**Finding a target band gap in crystals of three elements**

The task is to find, among 12 crystals of three elements, a crystal with a band gap of 0.891 eV, give or take 0.100 eV. We compute the candidates one by one with PBE in GPAW. All crystal structures had been relaxed with PBEsol before these calculations. The table lists the known mean atomic mass of every candidate.

```
candidate                  mean atomic mass (u)
V2In3As3 (R32)                            83.89
ZrTi3O8 (Pm)                              30.23
AgAsF4 (Cmmm)                             43.13
MgZn2O3 (Cm)                              33.84
In3Au2Sn (R3m)                           142.85
Pt4Bi7Sb (R3)                            197.08
AlGa3P4 (Amm2)                            45.01
SiGeO4 (I-4m2)                            27.45
Zn2PI (P3m1)                              72.16
GeSn2Pb5 (P3m1)                          168.26
InPbO3 (cubic perovskite)                 74.00
Ga5InAs6 (R3)                             76.08
```

Earlier results show a trend for crystals of three elements. A higher mean atomic mass usually comes with a smaller band gap. We choose candidates with this in mind.

The search begins with SiGeO4. The result is 3.440 eV.

Above target. In3Au2Sn has a higher mean atomic mass, 142.85 u, and gives 0.000 eV.

The value is below the target. We move to a lower mean atomic mass and try Ga5InAs6 (76.08 u), which gives 0.289 eV.

That falls short. A lower mean atomic mass should help, so we take AlGa3P4 with 45.01 u. It yields 1.589 eV.

A line through the last two points suggests a mean atomic mass of roughly 61.69 u. Among those left, Zn2PI is closest at 72.16 u and gives 0.847 eV.

That matches 0.891 eV. The search ends after five runs.